The aim is to find the strain along a shortest lattice vector under uniaxial stress at which P (single layer) has a minimum optical phonon frequency of 107 cm⁻¹, within 1 cm⁻¹. The runs use PBEsol in GPAW 26.7.0. Runs can be made at -0.8, 0, +0.8 and +1.6 % only.

At 0 %, the first result is 112 cm⁻¹. This exceeds the target. A second run is needed to find the direction. At +1.6 %, the value is 104 cm⁻¹. By a linear estimate, the target lies at about +1.00 %. The run is made at +0.8 %, the nearest possible setting. It yields 109 cm⁻¹. Neither +0.8 % nor +1.6 % gives a result within the tolerance, although the target of 107 cm⁻¹ lies between them. They are neighbouring settings. The closer value, 109 cm⁻¹, belongs to +0.8 %. A straight line between the two results reaches the target at about +1.12 %.